### Search for a target maximum atomic spin moment among crystals that contain selenium

This section looks for a maximum atomic spin moment of 2.96 μB, to within 0.08 μB, among 10 crystals that contain selenium. The maximum atomic spin moment of each candidate is computed separately with PBEsol in Quantum ESPRESSO. Values of the density of states near the Fermi level for all candidates were available from earlier calculations and are collected below.

| candidate | structure | DOS within 0.2 eV of the Fermi level (states/eV per atom) |
|---|---|---|
| LiFeSe2 | I4_1/amd | 0.94 |
| Fe3Se4 | C2/m | 0.91 |
| V3Sb2Se3 | P-62m | 0.77 |
| Li2CrSe2 | P-4m2 | 0.41 |
| Sr2FeWSe6 | Fm-3m | 0.78 |
| MnCr3Se4 | P2/m | 0.60 |
| V2TeSe | P-6m2 | 0.73 |
| Sr2CrFeSe6 | Fm-3m | 0.92 |
| NbCrSe2 | P-6m2 | 0.40 |
| CrSe | NiAs type | 0.72 |

Earlier results for crystals that contain selenium show that those with a higher density of states near the Fermi level mostly have a smaller maximum atomic spin moment. This trend guides the choice of candidates.

1. For the first candidate, Li2CrSe2, the maximum atomic spin moment comes out as 3.34 μB.
2. Above the target, the search moves to a higher density of states near the Fermi level and takes MnCr3Se4 (0.60 states/eV per atom). This gives 3.71 μB.
3. MnCr3Se4 does not follow the expected trend: its result moved away from the target. Other factors besides the density of states near the Fermi level matter, and further candidates are calculated. Being above the target, this calls for a higher density of states near the Fermi level. V3Sb2Se3, at 0.77 states/eV per atom, gives 1.14 μB.
4. This is too low, so a crystal with a lower density of states near the Fermi level is next: CrSe, with a density of states near the Fermi level of 0.72 states/eV per atom. It gives 2.98 μB.

This crystal meets the target of 2.96 μB within the tolerance, and the search stops.